Calculations with r2SCAN in the unnamed plane-wave code are used to track down the biaxial strain in the (111) plane at which the Fermi velocity of Ru (fcc) comes to 7.02 ×10⁵ m/s, allowing a margin of 0.01 ×10⁵ m/s. Runs are available at -1, -0.5, 0, +0.5 and +1 % and at no other settings.

A first calculation at 0 % yields 7.10 ×10⁵ m/s.

The result lies above the target. To find out which way to go, a second run is made at -0.5 %, and it gives 7.15 ×10⁵ m/s.

Fitting a straight line to the last two points puts the target near +0.80 %. At +1 %, the nearest setting available, the result is 6.96 ×10⁵ m/s.

A linear estimate from the last two runs points to roughly +0.53 %, so the next run uses the nearest available setting, +0.5 %, and yields 7.03 ×10⁵ m/s.

The result sits close enough to the target to count as a hit, and the search finishes after four runs.